The question was at which pressure the mean nearest-neighbour distance of CuAu2Sn3 (R-3c) reaches 2.665 Å, within 0.002 Å. It was answered by calculations with PBEsol in GPAW. Calculations are restricted to the settings 0, 1.5, 3 and 4.5 GPa, and no others can be run.

First, a run at 0 GPa was made, giving 2.689 Å. The run so far gave a value that is too high, and pressure usually brings the atoms closer together. This points towards 1.5 GPa, which was run next and gave 2.677 Å.

A linear estimate from the last two runs puts the target at about 3.0 GPa, so the nearest setting available, 3 GPa, was used next. It gave 2.665 Å. With this result the target of 2.665 Å is reached within the tolerance, and the search was ended after three runs.

The runs referred to above are summarised in the following table, in the order in which they were performed.

| pressure (GPa) | mean nearest-neighbour distance (Å) |
|---|---|
| 0 | 2.689 |
| 1.5 | 2.677 |
| 3 | 2.665 |